Which of the crystals that contain lead meets the shear modulus requirement

Goal: pick, from 17 crystals that contain lead, a crystal with a shear modulus of 29.72 GPa within 1.00 GPa. The shear modulus comes from PET-OMAD-S runs in UPET, one candidate at a time. The following table gives the volume per atom of the candidates, taken from earlier calculations.

<table>
<tr><th>candidate</th><th>volume per atom (Å³)</th></tr>
<tr><td>GeSn2Pb5 (Pmm2)</td><td>37.07</td></tr>
<tr><td>Zn2Pb2Te3S (Pm)</td><td>29.07</td></tr>
<tr><td>BaGe2Pb (C2/m)</td><td>27.43</td></tr>
<tr><td>IrPb (NiAs type)</td><td>20.77</td></tr>
<tr><td>Sr3PbO (Pm-3m)</td><td>26.78</td></tr>
<tr><td>CdPb4Te2Se3 (Cm)</td><td>28.96</td></tr>
<tr><td>MgPbTeSe (R3m)</td><td>26.87</td></tr>
<tr><td>Ba3PbF8 (Pm-3m)</td><td>18.89</td></tr>
<tr><td>SiSnPbC (Pmm2)</td><td>22.25</td></tr>
<tr><td>CdPb5S6 (C2/m)</td><td>24.72</td></tr>
<tr><td>HfPdPb (half-Heusler)</td><td>21.50</td></tr>
<tr><td>Pt10Si2SnPb (Pmmm)</td><td>15.94</td></tr>
<tr><td>Li7Pb2 (Cmmm)</td><td>18.08</td></tr>
<tr><td>Si2Ge4SnPb (P3m1)</td><td>25.48</td></tr>
<tr><td>Ti2CdPb (Pmmm)</td><td>18.95</td></tr>
<tr><td>MgPb4TeSe4 (R3m)</td><td>27.80</td></tr>
<tr><td>ZnCu2PbS4 (I-42m)</td><td>20.12</td></tr>
</table>

Among crystals that contain lead, those with a larger volume per atom mostly have a lower shear modulus, according to earlier results. We use this to choose the next candidate.

1. First, GeSn2Pb5 yields 11.45 GPa.
2. That is too low, so the next candidate has a smaller volume per atom: Zn2Pb2Te3S, at 29.07 Å³. It gives 16.83 GPa.
3. The result falls short of the target. We move to a smaller volume per atom and take CdPb5S6 (24.72 Å³), which yields 23.64 GPa.
4. From the last two results, a linear estimate gives a volume per atom of about 20.84 Å³. The closest candidate left is IrPb (20.77 Å³), which gives 40.15 GPa.
5. A linear estimate places the target at about 23.27 Å³ in volume per atom, so we run SiSnPbC, whose volume per atom of 22.25 Å³ is nearest. The result is 29.36 GPa.

SiSnPbC returns 29.36 GPa and meets the target, which closes the search after five runs.